Here we search for the pressure that gives Cs2AgBiBr6 (Fm-3m) a band gap of 1.66 eV, within 0.01 eV. Each run is a calculation with r2SCAN in VASP. For this question, the runs are limited to 0, 1, 2 and 4 GPa. Other settings cannot be computed here.

We start at 2 GPa and get 1.52 eV. The result is too low, but a single run does not show which way to move. A second run at 1 GPa gives 1.58 eV. The linear estimate from the last two runs is about -0.3 GPa. The closest setting we can use is 0 GPa, which gives 1.65 eV. This result is within the tolerance, and we are done after three runs.